Finding the biaxial strain in the (001) plane that gives Mg4ReN4 (P-43m) a chosen mean nearest-neighbour distance

This section searches for the biaxial strain in the (001) plane that brings the mean nearest-neighbour distance of Mg4ReN4 (P-43m) to 2.0425 Å, to within 0.0020 Å, using PBEsol calculations in VASP. Only the settings -3, -1.5, 0, +1.5 and +3 % are available for runs.

At +1.5 %, the first run yields 2.0768 Å.

It is known that stretching a crystal usually moves its atoms apart. As the value obtained so far is too high, the search moves to 0 %, and the result there is 2.0650 Å.

Drawing a straight line through the two latest points puts the target at roughly -2.9 %. At -3 %, the nearest available setting, the result is 2.0415 Å.

This is within the tolerance of the target, so the search ends after three runs.

The following table records each of these runs in sequence, from the first to the last.

| strain (%) | mean nearest-neighbour distance (Å) |
|---|---|
| 1.5 | 2.0768 |
| 0 | 2.0650 |
| -3 | 2.0415 |